Here it is shown how one of 9 films that contain aluminium can be found with a band gap within 0.050 eV of 0.907 eV. Each calculation is made with r2SCAN in GPAW and covers a single candidate.

Earlier calculations have provided the mean nearest-neighbour distance of all candidates. They are collected in the following table.

```
candidate        crystal structure                    film  mean nearest-neighbour distance (Å)
AlGeP(11-20)                  P3m1                   3.9 Å                                 2.31
Ga3AlAs4(11-20)               P3m1                   4.0 Å                                 2.39
NaAlGe(100)                 P4/nmm                   8.3 Å                                 2.73
Al2BAsP2(100)                 Imm2                   7.3 Å                                 2.11
AlTlAsP(11-20)                P3m1                  10.3 Å                                 2.45
Al4CuRu(11-20)                R-3m                   4.1 Å                                 2.43
AlIn(111)                        –  9 Å, In at the surface                                 2.82
AlAgO2(010)                 Pna2_1                  10.3 Å                                 1.88
AlIn2As2P(010)                Imm2                   6.2 Å                                 2.52
```

From earlier results it is known that, for films that contain aluminium, the band gap is mostly smaller when the mean nearest-neighbour distance is larger. This rule, which is limited to films that contain aluminium, is followed here. To begin with, the band gap of AlAgO2(010) is calculated. It is 1.153 eV. The result lies above the target. For this reason Al2BAsP2(100) is taken next, as its mean nearest-neighbour distance is larger (2.11 Å). A value of 1.268 eV is obtained. The rule of thumb does not hold for Al2BAsP2(100): its result has moved away from the target. Other factors besides mean nearest-neighbour distance must play a part, and the search is continued. A larger mean nearest-neighbour distance should bring the value down, so AlGeP(11-20) is chosen, with 2.31 Å. Its result is 1.301 eV. The result for AlGeP(11-20) has moved away from the target, against the rule of thumb. So mean nearest-neighbour distance is not all that counts, and the search is continued. A larger mean nearest-neighbour distance should bring the value down, so AlTlAsP(11-20) is chosen, with 2.45 Å. Its result is 0.881 eV. Since the result is close enough to the target, 0.907 eV, this crystal is taken as the answer.